For MnInPd2 (Heusler), the biaxial strain in the (001) plane is sought at which the mean nearest-neighbour distance equals 2.769 Å within 0.001 Å. The search uses r2SCAN as implemented in the unnamed plane-wave code. It should be borne in mind that the workflow permits runs at 0, +1, +2 and +3 % alone.

The first run, at +1 %, gives 2.764 Å. The value so far is too low. Since stretching a crystal usually moves its atoms apart, the next setting lies on the side this indicates, and +2 % gives 2.769 Å. With this the target of 2.769 Å is met to within tolerance, and no further runs are needed.